We look for a band gap of 1.7 eV, within 0.1 eV, among 14 crystals of space group C2. Each candidate is calculated separately. The method is LDA, the program SIESTA 5.4.2. The atomic positions and cells had been relaxed with r2SCAN before these runs. Each candidate's mean atomic mass is known in advance. It is listed below.

```
candidate       mean atomic mass (u)
Ge7Sn5                            92
Mg2Hg2GePb3As8                   109
GeC3O8                            20
K2GePbO4                          53
Al3InCu2Au2Te8                   109
Al3GaCd2Se8                       72
ZnIn4CdSe8                        91
Si5SnC6                           28
CsRbPdBr3Cl3                      75
Ta3WSi2                          130
ZrTiN2                            42
Ta3Nb2VAs3P3                      91
Li2TaNbO6                         38
ZrTi2NbSi6Ge2                     49
```

Earlier results hold a useful hint for crystals of space group C2. Those with a higher mean atomic mass tend to have a smaller band gap. So the mean atomic mass guides the search. Our first choice is Li2TaNbO6. The calculated band gap is 3.6 eV. The value is above the target. Next comes CsRbPdBr3Cl3, whose mean atomic mass is higher at 75 u. The result is 0.4 eV. Linear estimate puts the mean atomic mass at about 60 u, so K2GePbO4 (53 u) is next. It gives 2.8 eV. A linear estimate through the two most recent results gives a mean atomic mass of about 63 u. Of the candidates still available, Al3GaCd2Se8 lies nearest at 72 u, and its result is 1.7 eV. So this is the crystal we were looking for.